# Tuning the volume per atom of Ti4CN (I-4m2) through the strain along [100] under uniaxial stress

At which strain along [100] under uniaxial stress does the volume per atom of Ti4CN (I-4m2) come to 12.452 Å³, within 0.006 Å³? Calculations with GFN1-xTB in tblite answer this. At present, the runs are limited to -2, -1, 0, +1 and +2 %.

First, at -1 %: 12.466 Å³. It is known that stretching a crystal usually gives it more volume. With the current value too high, the next setting is -2 %, and it gives 12.435 Å³. The search ends without a match. Results for the neighbouring settings -2 % and -1 % enclose the target of 12.452 Å³, yet both fall outside the tolerance. Of the two, -1 % comes closest, at 12.466 Å³. Linear interpolation places the target at about -1.5 %.